**Setting the band gap of MgSiP2 (I-42d) by varying the strain along [001] under uniaxial stress**

Calculations with HSE06@PBE in GPAW are used to find the strain along [001] under uniaxial stress at which MgSiP2 (I-42d) has a band gap of 1.890 eV, to within 0.010 eV. The crystal structures had been relaxed beforehand with PBEsol. Calculations are available for -1.6, -0.8, 0, +0.8 and +1.6 % only.

Starting at −1.6 %, a value of 1.839 eV is obtained. The first run was made at the extreme setting and gave a value that is too low, so only settings on one side remain. The next run, at −0.8 %, gives 1.886 eV. This is within the tolerance, and the search is ended.